Strain along [0001] under uniaxial stress required for a target uniaxial stress in AlGa2InSb4 (R3m)

Search over strain along [0001] under uniaxial stress for AlGa2InSb4 (R3m). Goal: uniaxial stress 2.838 GPa ± 0.300 GPa. Each run uses r2SCAN in the unnamed plane-wave code. The available settings are limited to -3, -1.5, +1.5 and +3 %.

Run 1 at −3 % yields −2.821 GPa. Current result: too low. Because more stretching needs more tensile stress, the search moves to −1.5 %. Result: −1.404 GPa.

By a linear estimate the target lies at about +3.0 %. The next run is at the nearest available setting, +3 %: 2.715 GPa. The target is 2.838 GPa, and this result is within tolerance. The search ends after three runs.

The table gives every run in chronological order.

```
strain (%)  uniaxial stress (GPa)
−3                         −2.821
−1.5                       −1.404
3                           2.715
```